Which of the films that contain caesium has the wanted ionisation energy?

Here the question is which of 12 films that contain caesium has an ionisation energy of 6.5 eV, within 0.1 eV. To answer it, I calculate the ionisation energy with PBEsol in VASP, one crystal at a time.

For each candidate, the band gap is known from earlier calculations and is given here.

```
candidate      crystal structure    film  band gap (eV)
CsKSe(110)          half-Heusler   8.5 Å            1.6
CsCNO(100)                  Pnma   7.8 Å            4.4
Cs2PtF6(110)               Fm-3m  12.7 Å            2.4
Cs2RbKS6(010)                 Cm  11.4 Å            1.5
CsCuO(100)                  Cmcm   8.9 Å            0.8
CsGaSe3(010)              P2_1/c  12.8 Å            1.8
CsPbBr3(010)                Pnma   4.5 Å            3.8
Cs2RbI3(110)              I4/mmm  15.1 Å            3.9
CsInO2(11-20)           P6_3/mmc   6.8 Å            2.1
CsBrF6(11-20)                R-3  11.9 Å            3.8
CsTlP2S6(100)               Imm2   7.1 Å            1.8
CsRbCl2(110)              P4/mmm  13.5 Å            4.6
```

Within films that contain caesium, the earlier data show that a larger band gap usually means a higher ionisation energy. This guides which crystal I look at next.

1. I start with CsTlP2S6(100), whose ionisation energy comes out as 5.7 eV.
2. Since the value is too low, I choose a crystal with a larger band gap, namely Cs2PtF6(110) at 2.4 eV. Its result is 6.5 eV.

This candidate is the one I wanted, found after two runs.